### Tuning the refractive index of Si5SnN8 (Pm) by varying the share of Si replaced by Ge

At which share of Si replaced by Ge does the refractive index of Si5SnN8 (Pm) reach 2.09, within 0.01? Answered by r2SCAN+D3(BJ)-ATM calculations in the unnamed plane-wave code. Before these runs, each structure was relaxed with r2SCAN. Runs are possible only at 0, 40, 60, 80 and 100 %.

At 0 % the result is 2.07. Value too low at the extreme setting of the first run. That leaves settings on one side only. Next: 60 %, giving 2.16. Target between 0 % and 60 %, so a run at 40 %: 2.13. Between 0 % and 40 % the result crosses the target of 2.09, but both miss the tolerance, and there is no setting between them. Best result: 2.07, for 0 %. A straight line between the two reaches the target near 13 %.